## Search among crystals that contain indium for a crystal with a given band gap

Among 12 crystals that contain indium, we look for one with a band gap of 3.901 eV within 0.200 eV, calculating candidates one at a time with r2SCAN+D3(BJ) in VASP. Before the calculations, each structure was relaxed with r2SCAN.

For all candidates, the mean atomic mass is known beforehand and listed below.

```
candidate     structure  mean atomic mass (u)
Cs2InAgCl6        Fm-3m                 70.12
Al2In2SbAs2P         Pm                 73.27
AlInSbP             R3m                 73.63
GaInH6N2F6           Cm                 20.79
Al2Ga2InAs5          Cm                 68.28
In5Cu6Ag           P3m1                 88.60
In3As2N            Imm2                 84.72
Ga3In2As4P          R3m                 76.95
GaInSbAs             Cm                 95.31
Al7InN8            P3m1                 25.98
In2CuAu4Sn         Pmm2                149.97
GaIn3AsN3            Pm                 66.39
```

Among crystals that contain indium, a higher mean atomic mass has mostly gone with a smaller band gap in earlier results. The choice is guided by this. GaIn3AsN3 comes first and gives 0.000 eV. This is too low, so a crystal with a lower mean atomic mass follows: GaInH6N2F6 (20.79 u), which gives 5.587 eV. The straight line through the last two results reaches the target near a mean atomic mass of 34.55 u. The nearest candidate left is Al7InN8 (25.98 u), with 3.764 eV. This crystal matches the target of 3.901 eV within tolerance and is the one sought, found after three runs.